### The electron affinity of single layers: a search for a given value

The question was which of 8 single layers had an electron affinity of 3.95 eV, within 0.08 eV. The electron affinity was calculated for one candidate at a time with rev-vdW-DF2 in VASP. Relaxation of the crystal structures had been carried out beforehand with PBE+D3(BJ).

The band gap of each candidate was already known from earlier calculations and is listed below.

```
candidate	band gap (eV)
AlAgCl4	3.1
Bi2Te3	1.0
Ga5InTe6	1.3
ZrHf2Se6	0.4
GeSnSe4	0.2
WTeS	1.3
Hf3TiS8	0.6
MoS2	1.8
```

Earlier results for single layers showed that those with a larger band gap mostly had a smaller electron affinity, and this guided the choice of candidates.

The calculation for Hf3TiS8, the first candidate, gave 5.77 eV. As the result lay above the target, MoS2 was taken next for its larger band gap of 1.8 eV, and it gave 4.34 eV. The value exceeded the target, and AlAgCl4, whose band gap of 3.1 eV was larger, was calculated next. It gave 3.46 eV. The closest value obtained was 4.34 eV, for MoS2. The results up to that point, read together with the rule used to choose candidates, indicated that the wanted crystal would have a band gap between 1.8 eV and 3.1 eV. Because no remaining candidate had a band gap within that range, the search was concluded after three runs without a match.